## Finding the thickness of a hydrogen-capped film with (110) faces at which Si (diamond) reaches a target electron affinity

At which thickness of a hydrogen-capped film with (110) faces the electron affinity of Si (diamond) comes to 3.4 eV, within 0.1 eV, is settled here by calculations with PBEsol in GPAW 26.7.0. All calculations start from structures relaxed earlier with PBE. Only the settings 5.8, 9.7, 13.6 and 17.4 Å were available for the runs.

At 17.4 Å, the first run yields 3.9 eV. A value that is too high at an end of the range leaves just one direction to go. So the search moves to 13.6 Å. This run gives 3.8 eV. The last step went the right way but not far enough, so the next run is at 5.8 Å, further on. It gives 3.4 eV. The tolerance is satisfied at this point, which concludes the search.